Target: an electron affinity of 4.432 eV, within 0.040 eV, among 12 films with (100) faces that contain selenium. Each candidate is calculated in turn with PBEsol in the unnamed code.

The band gap of each candidate is known from earlier calculations:

```
candidate         crystal structure    film  band gap (eV)
BeAg2SnSe4(100)                 I-4   8.8 Å          0.794
CsErSe4(100)                 P4/nbm   6.1 Å          0.155
ZnCd4Te4Se(100)               I-4m2   4.5 Å          1.774
Zn5TeSe2S2(100)                Imm2   6.0 Å          1.420
Ag2SnSeS2(100)               Cmc2_1   6.1 Å          1.362
Zn3Hg2Se5(100)                 Imm2   4.1 Å          1.758
Cu2GeSe2S(100)               Cmc2_1  17.3 Å          0.304
MgSn2Pb2Se5(100)               Imm2   8.3 Å          0.826
Cd5Te3Se2(100)                I-4m2   9.0 Å          1.250
CdSn4Se5(100)                  I4/m   9.3 Å          0.399
In2CuAsSe2(100)               I-4m2   8.4 Å          0.289
Bi2SeO2(100)                 I4/mmm   7.7 Å          1.423
```

Among films with (100) faces that contain selenium, a larger band gap has mostly gone with a smaller electron affinity in earlier results. The search uses this as a guide. The electron affinity of Zn3Hg2Se5(100), the first candidate, comes out as 3.827 eV. To raise the result, BeAg2SnSe4(100) is chosen for its smaller band gap of 0.794 eV. It gives 4.047 eV. Since the value falls short of the target, CsErSe4(100) follows, with a smaller band gap (0.155 eV) and a result of 4.526 eV. A straight line through the last two points meets the target at a band gap of about 0.280 eV, so In2CuAsSe2(100) (0.289 eV) is next. It gives 4.452 eV. With the target of 4.432 eV met within tolerance, this crystal ends the search. In total, four runs were made.